Looking for an elastic constant C33 of 127 GPa within 10 GPa among 12 crystals of space group I4/mmm, calculating one candidate at a time with PET-OMat-S in UPET.

Each candidate's mean nearest-neighbour distance is known from previous calculations and listed below.

| candidate | mean nearest-neighbour distance (Å) |
|---|---|
| CsV2P2 | 2.65 |
| ZrCr2N3 | 2.05 |
| TiGa5Fe2 | 2.61 |
| LaMg2Zn2 | 2.83 |
| CaLaIn2 | 3.29 |
| Fe4Co3Ni | 2.45 |
| SrLi2Si2 | 2.67 |
| K5Sr2Bi3 | 3.64 |
| SnPb2SeS2 | 2.98 |
| CuAg3 | 2.85 |
| Hf2Cr3N5 | 2.06 |
| Hf2VC3 | 2.17 |

For crystals of space group I4/mmm, past results show mean nearest-neighbour distance and elastic constant C33 mostly moving in opposite directions: a larger mean nearest-neighbour distance, a lower elastic constant C33. That steers the search. Run 1 is CuAg3, and the elastic constant C33 comes out as 112 GPa. That falls short. Trying a smaller mean nearest-neighbour distance with LaMg2Zn2 (2.83 Å) gives 86 GPa. The result for LaMg2Zn2 goes against the guide, so there is more at play than mean nearest-neighbour distance. We keep going. Since the value is too low, we move to a crystal with a smaller mean nearest-neighbour distance, namely SrLi2Si2 at 2.67 Å. Its result is 59 GPa. That went the wrong way for SrLi2Si2. Mean nearest-neighbour distance clearly isn't the whole story, but the search goes on. As the result falls short of the target, the next candidate should have a smaller mean nearest-neighbour distance. Fe4Co3Ni, with 2.45 Å, yields 175 GPa. The linear estimate points to a mean nearest-neighbour distance of about 2.54 Å. Closest among the rest is TiGa5Fe2, with 2.61 Å. Result: 123 GPa. This one fits 127 GPa within the tolerance, so the search ends here after five runs.